Adjusting share of Sb replaced by As to reach a target volume per atom in AlGaIn2Sb4 (Cm)

This search finds the share of Sb replaced by As that brings the volume per atom of AlGaIn2Sb4 (Cm) to 31.8 Å³, with a tolerance of 0.3 Å³. All runs were done with PBEsol in VASP. For this question, the choice is limited to 0, 25, 50, 75 and 100 %, since those are the only settings at which runs are possible.

Starting at 100 %, we obtain 25.4 Å³.
We began at the edge of the range of settings, and the value fell short. The search can only continue on the remaining side, and the next candidate is 75 %, giving 27.0 Å³.
A linear estimate from the last two runs puts the target near 0 %. We run at 0 %, the closest available setting, and get 31.8 Å³.
This falls inside the tolerance, so no further runs are needed. In total the search took three runs.